The ionisation energy as a selection criterion for films with (100) faces

The task is to find, among 11 films with (100) faces, one with an ionisation energy of 5.8 eV ± 0.2 eV. Candidates are calculated one after another with AM05 in SIESTA. All calculations start from structures that were relaxed earlier with PBEsol.

Earlier calculations give the band gap for every candidate, as the following table shows.

```
candidate          crystal structure                    film  band gap (eV)
ScGaN2(100)                   Pmn2_1                  10.0 Å           2.65
GaIn2As3(100)                   Imm2                   6.3 Å           0.41
MgZn2S3(100)                   I-4m2                   5.8 Å           2.67
HfTiO4(100)                  P-42_1m                   9.4 Å           2.93
Sr2Zn2BiAsF2(100)                  –  8 Å, Bi at the surface           0.24
SiO2(100)                     rutile                  10.5 Å           4.47
Sr2Zn2AsPF2(100)                   –   8 Å, P at the surface           1.46
Ga3In2As5(100)                    C2                  18.5 Å           0.96
MgGeN2(100)                   Pna2_1                  11.0 Å           1.42
MgSiN2(100)                   Pna2_1                   5.3 Å           2.56
HfO2(100)                   P4_2/nmc                   8.9 Å           3.38
```

The choice of candidates is guided by a trend seen in earlier results for films with (100) faces: where the band gap is larger, the ionisation energy is mostly higher as well. We start with Sr2Zn2BiAsF2(100). Its ionisation energy comes out as 2.5 eV. Because the last result falls short of the target, MgZn2S3(100) is taken next for its larger band gap of 2.67 eV. Its result is 5.9 eV. That is within the tolerance, so this is the crystal the search was meant to find.